**Which of the crystals that contain oxygen has the target band gap?**

Using HSE06+D3(BJ) in the unnamed plane-wave code, we go through 9 crystals that contain oxygen one by one, looking for a band gap of 4.3 eV within 0.1 eV. The geometries come from an earlier relaxation with PBEsol. The mean atomic mass of each candidate is known beforehand and is shown below.

| candidate | structure | mean atomic mass (u) |
|---|---|---|
| SrTaNO2 | Pmc2_1 | 63 |
| ScAl2GaO6 | Cm | 26 |
| HfWO5 | Pmc2_1 | 63 |
| ZrHfTi2O8 | Pm | 41 |
| BaSrZrTiO6 | F-43m | 46 |
| TaSbO5 | Pm | 55 |
| Hf2WMoO10 | Pm | 57 |
| LiTaO3 | R3c | 47 |
| KNbO3 | R3m | 36 |

For crystals that contain oxygen, earlier calculations suggest that the mean atomic mass and the band gap tend to move in opposite directions: a higher mean atomic mass mostly means a smaller band gap. That guides which candidate to try. Our first calculation is for HfWO5 and gives 1.9 eV. Too low a value calls for a lower mean atomic mass. The candidate BaSrZrTiO6, with 46 u, is calculated next and gives 3.9 eV. Drawing a straight line through the last two points, the target should sit at a mean atomic mass near 43 u. The closest remaining candidate is ZrHfTi2O8 at 41 u, which gives 4.4 eV. That matches the target of 4.3 eV, and the search ends after three runs.